Using SevenNet-l3i5 in SevenNet, we calculate the maximum zone-centre phonon frequency without LO shift of 15 crystals that contain niobium one at a time until we find one at 988 cm⁻¹, within 30 cm⁻¹. For each candidate, the mean nearest-neighbour distance is known from previous calculations, as listed below.

| candidate | mean nearest-neighbour distance (Å) |
|---|---|
| Ta3Nb (Fm-3m) | 2.88 |
| HfTi4Nb5Si6 (Amm2) | 2.62 |
| TaNb2P2C (Cm) | 2.35 |
| Nb4BPO2 (P-3m1) | 2.30 |
| Zr4Nb2CN5 (Pm) | 2.25 |
| BaZrNbPbO6 (F-43m) | 2.24 |
| KNaTaNbO6 (Pmmm) | 2.17 |
| NbAlPb2O6 (Fm-3m) | 2.13 |
| Ta6Nb (C2/m) | 2.87 |
| Nb3Co3Si2Ge (P-6) | 2.45 |
| HfNb2C3 (P-3m1) | 2.27 |
| NbP2O6 (Pbca) | 1.72 |
| HfNbC2 (P-3m1) | 2.32 |
| LaNb2InO7 (I-4m2) | 2.09 |
| NaNb2BiO6 (Fm-3m) | 2.20 |

We let earlier results guide the search. For crystals that contain niobium, those with a larger mean nearest-neighbour distance have mostly shown a lower maximum zone-centre phonon frequency without LO shift.

For the first candidate, BaZrNbPbO6, the result is 726 cm⁻¹. The target lies higher, so we went to a crystal with a smaller mean nearest-neighbour distance: LaNb2InO7, at 2.09 Å, which gives 805 cm⁻¹. A linear estimate from the two most recent results gives a mean nearest-neighbour distance of about 1.74 Å. The nearest remaining crystal is NbP2O6, with 1.72 Å, and it gives 991 cm⁻¹. The result lies close enough to 988 cm⁻¹, which makes this crystal the one we wanted. The search ended after three runs.